The question is which of 10 crystals of space group Fm-3m that contain fluorine reaches a band gap of 10.103 eV, with a tolerance of 0.200 eV. Candidates are calculated individually with G0W0@PBE in VASP. Geometries come from a prior relaxation with PBE. Each candidate's mean atomic mass is known beforehand and is given in the table below.

```
candidate  mean atomic mass (u)
Ag2SiF6                      40
Tl2SiF6                      61
Cs2RbInF6                    58
Cs2CaHgF6                    62
BiF3                         66
Cs2SiF6                      45
K2SiF6                       24
Rb2SiF6                      35
Cs2NaInF6                    52
Cs2NaYF6                     49
```

The candidates are crystals of space group Fm-3m that contain fluorine. For such crystals of space group Fm-3m that contain fluorine, earlier results link a higher mean atomic mass with a smaller band gap in most cases. The choice relies on this link.

The first candidate is K2SiF6, with a band gap of 11.491 eV.

Since the value is above the target, a crystal with a higher mean atomic mass is chosen next. This is Rb2SiF6 (35 u), which gives 11.059 eV.

On a linear estimate, the target corresponds to a mean atomic mass of about 59 u. Among the candidates not yet tried, Cs2RbInF6 is closest with 58 u. Its result is 8.600 eV.

Fitting a straight line to the last two points gives a target mean atomic mass near 44 u. Cs2SiF6, with 45 u, is the nearest candidate left and gives 10.680 eV.

Joining the two most recent results by a straight line indicates a mean atomic mass of about 49 u. Among those left, Cs2NaYF6 (49 u) lies nearest and gives 10.151 eV.

The result matches the target of 10.103 eV within the tolerance, so this crystal is the one sought.